To find the strain along [0001] under uniaxial stress at which the minimum direct gap of SiO2 (P6_222) comes to 7.617 eV, give or take 0.008 eV, I did a series of HSE06@PBE runs in GPAW. Structure relaxation was done earlier with r2SCAN, and I kept those structures here. Runs are possible at 0, +1, +2 and +3 % and at no other settings.

First run: 0 %, result 7.726 eV. Since the starting setting was already an extreme one and the result was too high, I could only move in one direction. The next run, with +1 %, gives 7.678 eV. By a straight line through the two latest results the target lies at about +2.3 %. At +2 %, the closest available, I get 7.623 eV. This meets the target of 7.617 eV within the tolerance, and I stopped after three runs.